Target: a lattice parameter c of 15.904 Å for Si2Sn (I4_1/amd), within 0.200 Å. Setting varied: share of Sn replaced by C. Each run is calculated with PBEsol in VASP 6.6.1. The workflow accepts 0, 25, 50, 75 and 100 % as settings and no others.

At 75 %, the first run yields 14.921 Å. Too low, but a single run cannot show which way to move. The second run, at 100 %, yields 14.765 Å. The last step went the wrong way. The next run is at 50 %, on the other side, and gives 15.203 Å. The result moved toward the target but fell short, so the next run is at 0 %, further on. It gives 17.526 Å. A straight line through the last two runs reaches the target at about 35 %. The nearest available setting is 25 %, which gives 16.322 Å. Between 25 % and 50 % the result passes the target of 15.904 Å, but both values stay outside the tolerance and no further setting is available. The best result is 16.322 Å, at 25 %. A straight line through the two results reaches the target at about 34 %.